### Required pressure for a given volume per atom of FeSi (P2_13)

I want to know at what pressure the volume per atom of FeSi (P2_13) comes to 10.416 Å³, within 0.030 Å³, and I determine this from LDA calculations run in SIESTA 5.4.2. Runs are available only at 0, 4, 8, 12 and 16 GPa.

At 16 GPa the result is 9.917 Å³. The value so far is too low. Since pressure lowers the volume per atom, I moved to 8 GPa, which gave 10.177 Å³. A linear estimate from the last two points puts the target near 0.6 GPa. I ran the closest setting, 0 GPa, and got 10.486 Å³. The runs at 0 GPa and 8 GPa bracket the target. The next run, at 4 GPa, gives 10.329 Å³. I have to report that none of the settings fits. 0 GPa and 4 GPa are neighbours and bracket 10.416 Å³, but both are outside tolerance. Of the two, 0 GPa is closer at 10.486 Å³. A linear estimate between them gives about 1.8 GPa.